It was to be determined at which biaxial strain in the (001) plane the mean nearest-neighbour distance of VWO4 (Cmmm) comes to 1.929 Å within 0.003 Å. Calculations were performed with CP2K at the PBE level. For this search, computations are limited to the settings -2, -1, 0, +1 and +2 %.

A first calculation was made at 0 %, yielding 1.953 Å. So far the result is too high. It is known that stretching a crystal usually moves its atoms apart. Accordingly, -2 % is chosen as the next setting, and 1.927 Å is obtained. This lies within the tolerance, and the search is ended.